Which biaxial strain in the (10-10) plane gives BN (wurtzite) a density of 3.475 g/cm³, within 0.005 g/cm³? Calculations with LDA in CP2K settle this. Only 0, +0.5, +1 and +1.5 % are available as settings for the runs.

At 0 %, the first calculation yields 3.572 g/cm³.
With the value too high, we turn to +0.5 %, because stretching a crystal usually lowers its density. This run gives 3.540 g/cm³.
From the last two runs, a linear estimate gives about +1.52 %. The nearest setting we can use is +1.5 %, and it gives 3.477 g/cm³.
The result falls within the tolerance, and we stop after three runs.